Matching a wanted isotopically pure lattice thermal conductivity at 300 K within crystals of space group R3m

Among 13 crystals of space group R3m, one with an isotopically pure lattice thermal conductivity at 300 K of 208.88 W/(m K), within 2.00 W/(m K), is sought. Calculations use PBEsol in VASP, for one candidate at a time. The table below gives the transverse speed of sound of every candidate. These values come from earlier calculations.

| candidate | transverse speed of sound (km/s) |
|---|---|
| Al3B2As3P2 | 3.9 |
| AlInAs2 | 2.6 |
| AlN | 6.1 |
| Zn2TeS | 2.3 |
| Al4As3P | 3.5 |
| ZnCdSeS | 2.1 |
| Zn2BeS3 | 3.3 |
| GeTe | 2.3 |
| MgZnSeS | 2.4 |
| MgTe | 1.7 |
| AlGa2In2Sb5 | 2.1 |
| Al4AsP3 | 4.0 |
| Al3Ga2As3P2 | 3.4 |

The choice follows a trend seen in earlier results for crystals of space group R3m. Those with a higher transverse speed of sound mostly have a higher isotopically pure lattice thermal conductivity at 300 K.

First comes MgTe. Its result is 7.95 W/(m K). The result is too low. We turn to a higher transverse speed of sound and choose AlN (6.1 km/s). It yields 207.65 W/(m K). This is the crystal that was looked for. The search took two runs.